# Finding the pressure that gives TaVS5 (I4mm) a chosen volume per atom

For TaVS5 (I4mm), the pressure is to be found at which the volume per atom comes to 31.8 Å³ ± 0.1 Å³. Each setting is calculated with PBE in CP2K. The possible settings for a run are limited to 0, 1, 2 and 3 GPa, so the answer has to be found among these values.

Starting at 2 GPa, the result is 30.6 Å³.

So far the result is too low. It is known that pressure lowers the volume per atom. The search therefore continues with 0 GPa, and the calculation returns 31.8 Å³. The result lies close enough to the target of 31.8 Å³, and the search stops after two runs.